Our task concerns Ni (fcc). We look for the share of Ni replaced by Cu at which its bulk modulus is 187.7 GPa, within 3.0 GPa. The calculations use PBEsol and run in VASP. Keep in mind that only a few settings are available. They are 0, 25, 50, 75 and 100 %.

We begin at 75 %. The first run gives 181.1 GPa. This value is too low. One run does not tell us which way to go. So we make a second run at 25 %, which gives 210.9 GPa. One result is above the target and one is below. They come from 25 % and 75 %. So we run at 50 %, between them, and obtain 197.1 GPa. Look at 50 % and 75 %. No other setting lies between them. The target of 187.7 GPa falls between their results. But both results miss the tolerance. So the search ends with 75 % as the closest, at 181.1 GPa. Drawing a straight line between the two results gives about 65 %.

The next table repeats each run from the steps above. The rows follow the order of the runs.

| share replaced (%) | bulk modulus (GPa) |
|---|---|
| 75 | 181.1 |
| 25 | 210.9 |
| 50 | 197.1 |